**Setting the density of InP (zinc blende) through the share of P replaced by N**

Calculations with r2SCAN in the unnamed plane-wave code are used to find the share of P replaced by N that brings the density of InP (zinc blende) to 5.6 g/cm³, within 0.1 g/cm³. Calculations are available only at the following settings: 0, 25, 50, 75 and 100 %.

A first run is made at 75 %. It gives 6.2 g/cm³.

The value is too high. With only one run the direction is unknown, so a second run follows at 50 %, giving 5.6 g/cm³. The value falls inside the tolerance around the target, 5.6 g/cm³, and the search ends.